Calculations with PBE in VASP are used to find the biaxial strain in the (0001) plane at which TaAs (WC type) attains an in-plane stress of −7.33 GPa, to within 0.70 GPa. Calculations are available only at the settings -3, -1.5, +1.5 and +3 %.

The search begins at +1.5 %, where the result is 3.35 GPa.

Physical reasoning fixes the next step. The present value is too high, and more stretching needs more tensile stress, so the search continues with −3 %, giving −7.62 GPa. The result therefore matches the target of −7.33 GPa within the tolerance, and no further runs are needed.